Looking for the biaxial strain in the (0001) plane that puts the mean nearest-neighbour distance of SrMg2N2 (P-3m1) at 2.2558 Å to within 0.0020 Å, using PBEsol calculations in Quantum ESPRESSO 7.5. The available settings are limited to -0.8, 0, +0.8 and +1.6 %, and the answer must be sought among these.

We started at +1.6 % and got 2.2992 Å. With the value too high and knowing that stretching a crystal usually moves its atoms apart, we step over to +0.8 %. That run gives 2.2849 Å. Going by a linear estimate, about -0.83 %. The nearest setting is -0.8 %, giving 2.2565 Å. That matches 2.2558 Å within the tolerance. Search finished.